**Selecting a crystal by band gap among crystals that contain indium**

Task: among 10 crystals that contain indium, find one with a band gap of 0.900 eV (tolerance 0.100 eV). Method: r2SCAN, in VASP 6.6.1, one candidate per run. The mean atomic mass of each candidate is already known:

```
candidate    structure  mean atomic mass (u)
Na2InH4IO4      P4/nmm                  29.6
Ga3InN4            R3m                  47.5
Sc2In2As3F3         C2                  60.1
Ga2InSbAs2        Imm2                  87.6
CaIn2C2           P2/m                  58.7
In3BiP2          I-4m2                 102.6
InAlN2          Pmc2_1                  42.5
Mg2InCuSe4          Cm                  67.9
YAlGaInN4           Cm                  44.6
GaInO3            Pnma                  46.5
```

The choice is guided by earlier results for crystals that contain indium, in which those with a higher mean atomic mass mostly have a smaller band gap. The first candidate is Mg2InCuSe4. Its band gap: 0.240 eV. The result falls short of the target. Next: CaIn2C2, whose mean atomic mass is lower (58.7 u). Result: 0.000 eV. The result for CaIn2C2 moved away from the target, against the rule of thumb. So mean atomic mass is not all that counts. The search continues. Since the last result is too low, the next candidate has a lower mean atomic mass: InAlN2, at 42.5 u, giving 1.798 eV. A straight line through the last two results puts the target at a mean atomic mass of about 50.6 u. Nearest among those left: Ga3InN4 (47.5 u), which gives 0.910 eV. The target is 0.900 eV, and this crystal meets it. Total: four runs.